We look for a crystal with a band gap of 1.68 eV, allowing 0.07 eV, among 10 crystals that contain antimony. One candidate at a time is calculated with HSEsol in VASP. The crystal structures were relaxed beforehand with PBE, a different method from the one used for the values here.

The table below lists each candidate with its mean atomic mass, which is known in advance.

```
candidate	structure	mean atomic mass (u)
CdSb	NiAs type	117.1
InAlSb2	P-4m2	96.3
GaIn3Sb4	P-43m	112.7
TaBi2SbO8	Immm	70.7
Al3In3Sb4AsP	Cm	84.9
ScSbO4	Cmmm	38.5
In2BSb2P	P3m1	85.8
GaInSbAs	P3m1	95.3
Na4NbSbAs4	I222	60.6
Ge2Sb2Se5	Cm	87.1
```

Earlier data on crystals that contain antimony show a tendency that helps here. Those with a higher mean atomic mass mostly have a smaller band gap, and the next candidate is chosen accordingly.

1. For Al3In3Sb4AsP, the first candidate, the calculated band gap is 0.24 eV.
2. Because this is too low, we try ScSbO4, which has a lower mean atomic mass (38.5 u), and obtain 2.99 eV.
3. The last two points, on a straight line, reach the target at a mean atomic mass near 60.6 u. The nearest candidate still untried is Na4NbSbAs4 (60.6 u), which gives 1.69 eV.

The search ends with this crystal, after three runs.